Search among crystals of three elements for a target minimum direct gap

A search was made among 11 crystals of three elements for a minimum direct gap of 3.060 eV, within 0.100 eV, with each candidate calculated in turn using r2SCAN in the unnamed code.

Earlier calculations had already provided the volume per atom for each candidate, as shown below.

```
candidate  structure  volume per atom (Å³)
Sr3Hf2O7      I4/mmm                  14.7
ZnS2O5          Pbcn                  12.5
SiGeO4            P2                  13.1
MgZn4S5          R3m                  20.2
TaNbS5            P1                  23.2
BaSrO2          R-3m                  19.2
ZrTiSe4        P-4m2                  22.8
La5LuO9           Cm                  15.9
Th2SN2        I4/mmm                  19.8
Zn3CdSe4          Cm                  24.2
Ga2CdS4          I-4                  22.9
```

Earlier work on crystals of three elements had shown a general tendency for a larger volume per atom to accompany a smaller minimum direct gap, and the search followed this tendency. The first calculation, for MgZn4S5, yielded 2.829 eV. The value lay below the target, so the search moved to a smaller volume per atom. For Th2SN2, with 19.8 Å³, the calculation gave 2.370 eV. The outcome for Th2SN2 did not follow the rule of thumb, showing that the volume per atom was only a partial guide, and the search continued. Being too low, the result led to the choice of La5LuO9, a crystal with a smaller volume per atom of 15.9 Å³, which yielded 4.329 eV. A linear estimate based on the last two results gave a volume per atom of about 18.4 Å³. The candidate BaSrO2, with 19.2 Å³, was closest and resulted in 3.030 eV. The value agreed with the target of 3.060 eV, so this crystal was taken as the one sought.